We want to find the biaxial strain in the (001) plane at which Si2GeC (P-4m2) attains a volume per atom of 15.51 Å³, to within 0.03 Å³. This is done with a series of calculations using PET-OMat-S in UPET. In answering it, we can draw only on calculations at -2, -1, 0, +1 and +2 %, the settings at which runs are possible.

At 0 %, the initial run gives a value of 15.35 Å³.

The result up to this point is too low. It is known that stretching a crystal usually gives it more volume, so the setting has to be shifted accordingly, and with +2 % the calculation gives 15.66 Å³.

The linear estimate based on the two most recent runs is about +1.0 %. Since +1 % is the nearest setting available, we calculate there and find 15.49 Å³.

This meets the target of 15.51 Å³ within the tolerance, and so the search is finished.